This section finds the strain along [010] under uniaxial stress giving SiO2 (C2) a volume per atom of 16.96 Å³, within 0.01 Å³, using optB88-vdW calculations in CP2K. Calculations are available only at -3, -2, -1 and 0 %.

Run 1: 0 %, result 17.02 Å³.

Value so far: too high. Physically, stretching a crystal usually gives it more volume. The search therefore moves to -1 %, with the result 16.98 Å³.

The change was in the right direction but short of the target. At -2 %, the result is 16.92 Å³.

The search ends without a match. The target 16.96 Å³ lies between the results for the adjacent settings -2 % and -1 %, and both are outside the tolerance. -1 % comes closest (16.98 Å³). A straight line between the two results gives about -1.3 %.